## Tuning the lattice parameter a of Si3N4 (I-43d) through the share of Si replaced by Ge

The question is at what share of Si replaced by Ge the lattice parameter a of Si3N4 (I-43d) equals 6.5083 Å, give or take 0.0200 Å. Each run is a PBEsol calculation in the unnamed code. The available settings are 0, 16.7, 66.7, 83.3 and 100 %, and no others.

We start at 66.7 % and get 6.6937 Å.
That is too high. One run alone does not tell which way to go, so the next is at 16.7 %. It gives 6.5147 Å.
That matches 6.5083 Å within the tolerance, so no more runs are needed.